### Screening crystals with the wurtzite structure by minimum direct gap

The goal here is to find, among 8 crystals with the wurtzite structure, a crystal with a minimum direct gap of 0.33 eV, within 0.03 eV. Each candidate is calculated separately with PBE in GPAW. The structures used here come from an earlier relaxation with r2SCAN, not with the method of the present calculations.

For every candidate, the mean atomic mass is already known. It is given in the following table.

| candidate | mean atomic mass (u) |
|---|---|
| CuBr | 72 |
| CuCl | 49 |
| AlSb | 74 |
| GaAs | 72 |
| SiGe | 50 |
| MgTe | 76 |
| CuI | 95 |
| InP | 73 |

In earlier results for crystals with the wurtzite structure, the mean atomic mass and the minimum direct gap mostly rise together, so a higher mean atomic mass points to a larger minimum direct gap. This guides the choice. For MgTe, the first candidate, the calculated minimum direct gap is 2.34 eV. That is too high. Moving to a lower mean atomic mass, we take CuCl, whose mean atomic mass is 49 u. Its result is 0.34 eV. This result meets the tolerance, so this crystal is the one we wanted.